**Which of the films with (110) faces that contain oxygen has the desired surface energy?**

Among 8 films with (110) faces that contain oxygen, the search is for a crystal with a surface energy of 1.3 J/m², allowing 0.1 J/m². Each candidate's surface energy is computed in turn with PET-OMat-S+D3(BJ) in UPET 0.3.1. Previous calculations have established the mean nearest-neighbour distance of all the candidates, which are summarised in the table below.

```json
[
  {"candidate": "Si2N2O(110)", "crystal structure": "Cmc2_1", "film": "9.4 Å", "mean nearest-neighbour distance (Å)": 1.6570},
  {"candidate": "SiO2(110)", "crystal structure": "I-4", "film": "6.2 Å", "mean nearest-neighbour distance (Å)": 1.5886},
  {"candidate": "TiO2(110)", "crystal structure": "I4_1/amd", "film": "10.7 Å", "mean nearest-neighbour distance (Å)": 1.8482},
  {"candidate": "In2Ge2O7(110)", "crystal structure": "C2/m", "film": "10.6 Å", "mean nearest-neighbour distance (Å)": 1.8417},
  {"candidate": "HfSiO4(110)", "crystal structure": "I4_1/amd", "film": "11.7 Å", "mean nearest-neighbour distance (Å)": 1.7197},
  {"candidate": "Mg2CdO3(110)", "crystal structure": "I4/mmm", "film": "4.4 Å", "mean nearest-neighbour distance (Å)": 2.1218},
  {"candidate": "ZnO(110)", "crystal structure": "zinc blende", "film": "8.2 Å", "mean nearest-neighbour distance (Å)": 1.9414},
  {"candidate": "Ag4WO4(110)", "crystal structure": "I4/mmm", "film": "9.9 Å", "mean nearest-neighbour distance (Å)": 2.0992}
]
```

Earlier results for films with (110) faces that contain oxygen show that those with a larger mean nearest-neighbour distance mostly have a lower surface energy, and this guides the choice among the candidates.

Beginning with Si2N2O(110), the surface energy is found to be 2.1 J/m².

Since the value is too high, the next candidate should have a larger mean nearest-neighbour distance. ZnO(110), with 1.9414 Å, gives 1.2 J/m².

This crystal is therefore the one sought, and the search ends here.